Search over strain along [001] under uniaxial stress for ZrCo2Si2 (I4/mmm). Goal: density 6.702 g/cm³ ± 0.007 g/cm³. Each run uses PBEsol in GPAW. The available settings are limited to -1.5, 0, +1.5 and +3 %.

Starting at 0 %, the calculation gives 6.666 g/cm³. The value is too low. Since stretching a crystal usually lowers its density, the next setting is −1.5 %, which gives 6.705 g/cm³.

The target was 6.702 g/cm³. This result is within tolerance, and the search stops here. Exactly 6.702 g/cm³ corresponds, by interpolation, to about −1.38 %.